Calculations with PBE in VASP were used to establish the biaxial strain in the (0001) plane at which TaCr5N6 (P-6m2) attained a volume per atom of 8.834 Å³, with a tolerance of 0.040 Å³. The grid of settings comprised -3, -1.5, 0, +1.5 and +3 % only.

A first calculation was made at 0 % and gave 8.624 Å³. The result was too low. It is known that stretching a crystal usually gives it more volume. The search therefore moved to +1.5 %, and this run gave 8.833 Å³. The value was within the tolerance, and the search was complete after two runs.